What biaxial strain in the (001) plane brings the band gap of AlGaIn2P4 (P-4m2) to a target value

At what biaxial strain in the (001) plane does AlGaIn2P4 (P-4m2) get a band gap of 2.08 eV, within 0.01 eV? Calculations with HSE06@PBE in GPAW 26.7.0 answer that. Structures came from an earlier relaxation with r2SCAN. Runs were only possible at -1, -0.5, 0, +0.5 and +1 %, so the answer is limited to those points.

The first run, at +0.5 %, gives 2.03 eV. That is too low, and one run doesn't show which way to go, so the second run is at +1 %. It gives 2.00 eV. The last two results, joined by a straight line, hit the target at roughly −0.33 %. So next is −0.5 %, giving 2.08 eV. With that, the target is met within tolerance and no further runs are needed.

For reference, this table lists every run from the steps above, in order.

\begin{tabular}{lr}
\hline
strain (\%) & band gap (eV) \\
\hline
0.5 & 2.03 \\
1 & 2.00 \\
-0.5 & 2.08 \\
\hline
\end{tabular}